Finding the share of Co replaced by Au that gives Co2Ag (CdI2 type) the wanted density of states near the Fermi level

We want to know at what share of Co replaced by Au the density of states near the Fermi level of Co2Ag (CdI2 type) comes to 0.891 states/eV per atom, give or take 0.005 states/eV per atom. To find out, we run PBE in GPAW. The available settings are 0, 5.56, 12.5 and 25 %. Nothing in between can be computed.

The first setting is 12.5 %, which gives 0.948 states/eV per atom. That is too high. One run does not tell us which way to go, so we make a second run at 0 %, which gives 0.856 states/eV per atom. Fitting a straight line to the last two points gives about 4.8 %. The closest setting we can use is 5.56 %, with a result of 0.890 states/eV per atom. The result lies within the tolerance, which completes the search.